Volume per atom search among crystals that contain boron

Search among 10 crystals that contain boron for a volume per atom of 30.311 Å³ (tolerance 1.000 Å³). Each candidate run separately, PBE in the unnamed code.

Mean atomic mass of each candidate, already known:

| candidate | structure | mean atomic mass (u) |
|---|---|---|
| BN | NiAs type | 12.4 |
| Y3B2 | P6/mmm | 57.7 |
| Si3B4 | P-6m2 | 18.2 |
| BP4 | P4/mmm | 26.9 |
| IrB6 | P6/mmm | 36.7 |
| RbReB2 | P4mm | 73.3 |
| B3P | Pm-3m | 15.9 |
| CsB | WC type | 71.9 |
| Sr3BBi | Pm-3m | 96.5 |
| NaB2 | F-43m | 14.9 |

Among crystals that contain boron, those with a higher mean atomic mass have mostly had a larger volume per atom in earlier results, so the search uses mean atomic mass as a guide.

1. The first candidate, BN, gives 5.443 Å³.
2. Below target, so higher mean atomic mass next: CsB, mean atomic mass 71.9 u, gives 37.958 Å³.
3. Linear estimate: mean atomic mass about 57.9 u. Closest remaining candidate Y3B2 (57.7 u): 21.477 Å³.

Result of the search: none. The target was 30.311 Å³, and the results together with the guiding rule narrowed the mean atomic mass of the wanted crystal to the range 57.7 u to 71.9 u. The untried candidates all lie outside it. Of the three runs made, the one for CsB came nearest, with 37.958 Å³.